Exercise: choosing among films with (0001) faces that contain oxygen by electron affinity

Problem: 15 films with (0001) faces that contain oxygen are candidates for an electron affinity of 2.7 eV, within 0.2 eV. We calculate them one by one with PBE in CP2K 2026.2. Structures: relaxed with PBEsol before the calculations reported here.

Below, band gap for each candidate, taken from earlier calculations.

<table>
<tr><th>candidate</th><th>crystal structure</th><th>film</th><th>band gap (eV)</th></tr>
<tr><td>SnO2(0001)</td><td>P3_221</td><td>6.3 Å</td><td>1.551</td></tr>
<tr><td>MgTiO3(0001)</td><td>R-3</td><td>4.6 Å</td><td>3.492</td></tr>
<tr><td>AlGaO3(0001)</td><td>R-3</td><td>17.7 Å</td><td>3.827</td></tr>
<tr><td>YGa3O6(0001)</td><td>–</td><td>9 Å, Y at the surface</td><td>1.657</td></tr>
<tr><td>TiNiO3(0001)</td><td>R-3</td><td>9.0 Å</td><td>0.817</td></tr>
<tr><td>GeO2(0001)</td><td>P3_221</td><td>15.2 Å</td><td>3.485</td></tr>
<tr><td>ScGa3O6(0001)</td><td>–</td><td>9 Å, Sc at the surface</td><td>2.649</td></tr>
<tr><td>AlGa3O6(0001)</td><td>–</td><td>9 Å, Al at the surface</td><td>3.108</td></tr>
<tr><td>In2O3(0001)</td><td>R-3c</td><td>9.7 Å</td><td>1.458</td></tr>
<tr><td>Ga2O3(0001)</td><td>R-3c</td><td>13.4 Å</td><td>2.787</td></tr>
<tr><td>Mg2Pt3O8(0001)</td><td>R-3m</td><td>14.5 Å</td><td>1.361</td></tr>
<tr><td>LiNbO3(0001)</td><td>R-3</td><td>4.7 Å</td><td>4.072</td></tr>
<tr><td>SiO2(0001)</td><td>P3_221</td><td>7.3 Å</td><td>3.875</td></tr>
<tr><td>GaInO3(0001)</td><td>R-3</td><td>14.1 Å</td><td>1.754</td></tr>
<tr><td>Sc2O3(0001)</td><td>P-3m1</td><td>16.7 Å</td><td>3.703</td></tr>
</table>

Use the trend found earlier for films with (0001) faces that contain oxygen: a larger band gap mostly means a smaller electron affinity. We start with SiO2(0001): 4.7 eV. This is too high, so a crystal with a larger band gap comes next: LiNbO3(0001), with a band gap of 4.072 eV. It gives 2.7 eV. This is the one looked for. It agrees with 2.7 eV within the tolerance.